# A crystal with the wanted formation energy among crystals that contain zirconium

Goal: among 11 crystals that contain zirconium, find one with a formation energy of −0.462 eV/atom (tolerance 0.100 eV/atom). Each candidate is calculated separately in the unnamed plane-wave code at the r2SCAN level.

For each candidate the table gives the mean atomic mass, which is known beforehand.

<table>
<tr><th>candidate</th><th>mean atomic mass (u)</th></tr>
<tr><td>ZrHf3O8 (I-42m)</td><td>63</td></tr>
<tr><td>Zr3TiSi4Ge4 (C222)</td><td>60</td></tr>
<tr><td>ZrO2 (Pca2_1)</td><td>41</td></tr>
<tr><td>SrCaZr2O6 (Cmmm)</td><td>41</td></tr>
<tr><td>ZrTi2NbN4 (P4/mmm)</td><td>42</td></tr>
<tr><td>ZrIn3N4 (Pm-3m)</td><td>61</td></tr>
<tr><td>Zr3Mo2 (R-3m)</td><td>93</td></tr>
<tr><td>ZrTiSi2 (Pmmm)</td><td>49</td></tr>
<tr><td>Zr2GeSnO8 (I-4)</td><td>42</td></tr>
<tr><td>Ca3ZrAs2C (P-6m2)</td><td>53</td></tr>
<tr><td>Zr2NbN3 (P-3m1)</td><td>53</td></tr>
</table>

For crystals that contain zirconium, earlier results link a higher mean atomic mass with a higher formation energy in most cases. Candidates are picked with this in mind.

Starting with Zr3Mo2, the formation energy comes out at −0.023 eV/atom. Since the value is too high, a crystal with a lower mean atomic mass is chosen next. This is ZrIn3N4, with 61 u, and it gives −0.282 eV/atom. The result is above target. Next comes Zr3TiSi4Ge4, whose mean atomic mass is lower at 60 u, and it gives −0.487 eV/atom. That matches. Search done after three runs.